The aim is to find the thickness of a film with (010) faces at which the ionisation energy of Al2Ga2AsP3 (Cm) equals 5.66 eV, within a tolerance of 0.01 eV. The calculations use WC in SIESTA. The geometries were not optimised in this step, having previously been relaxed with PBE. The set of settings at which calculations were possible is limited to 3.9, 5.9, 7.8 and 9.8 Å.

The first calculation, at 9.8 Å, gives 5.38 eV. A value that is too low at an extreme setting leaves only one direction open. Accordingly, 7.8 Å was examined next, and it gave 5.47 eV. The value approached the target without reaching it, so the setting is taken further, to 5.9 Å, where the result is 5.51 eV. Although the previous step brought the value closer to the target, it did not go far enough. The next run is made further on, at 3.9 Å, and yields 5.65 eV. The target is thus reached within the tolerance, and the search ends here.